### Mean nearest-neighbour distance of AlInSbP (Pmm2) as a function of biaxial strain in the (010) plane

The question is at which biaxial strain in the (010) plane the mean nearest-neighbour distance of AlInSbP (Pmm2) comes to 2.539 Å to within 0.002 Å. It is answered by calculations with PBE in GPAW 26.7.0. The protocol allows calculations at -1.5, -0.75, 0, +0.75 and +1.5 % and at no intermediate or further settings.

First setting: -1.5 %. Result: 2.529 Å. At this stage the result is too low, and stretching a crystal usually moves its atoms apart. Setting -0.75 % is therefore run next. It gives 2.538 Å. This is within the tolerance, and the search ends.